## Screening crystals of four elements by elastic constant C12

Which of 14 crystals of four elements has an elastic constant C12 of 30 GPa, within 4 GPa? The elastic constant C12 is calculated with PET-OMat-S in UPET 0.3.1, one candidate at a time.

Before the search, the volume per atom of each candidate is known from previous calculations, as listed below.

\begin{tabular}{lrr}
\hline
candidate & structure & volume per atom (Å³) \\
\hline
GdYPt2Bi2 & R3m & 25.80 \\
Ba2TaAlO6 & Fm-3m & 13.06 \\
CuGeTeS & R3m & 19.99 \\
MnCoC2O6 & R-3 & 10.21 \\
LiY3Cd2Pd2 & R-3m & 24.14 \\
Al3Ga2InP6 & P3m1 & 21.75 \\
Zn3Ni3AuPt & P-4m2 & 13.35 \\
CoPtSi2Ge2 & R-3m & 15.66 \\
LiAl2HgPd4 & R-3m & 15.38 \\
Al2Ga3In3Sb8 & P3m1 & 32.51 \\
EuGaNi2Si & I4mm & 16.57 \\
Al4Ni2AgRu & P4/mmm & 13.47 \\
LiGa2CuTe4 & I-42m & 29.13 \\
Cs2CdSnI6 & P4/m & 46.25 \\
\hline
\end{tabular}

The choice of candidate rests on a trend from earlier results for crystals of four elements. Those with a larger volume per atom mostly show a lower elastic constant C12. The calculation for Zn3Ni3AuPt, the first candidate, gives 138 GPa. Too high, so we move to a larger volume per atom. For Cs2CdSnI6, with 46.25 Å³, the result is 6 GPa. The result is too low. With a smaller volume per atom of 32.51 Å³, Al2Ga3In3Sb8 is next and gives 30 GPa. This crystal is the one sought, and the search ends.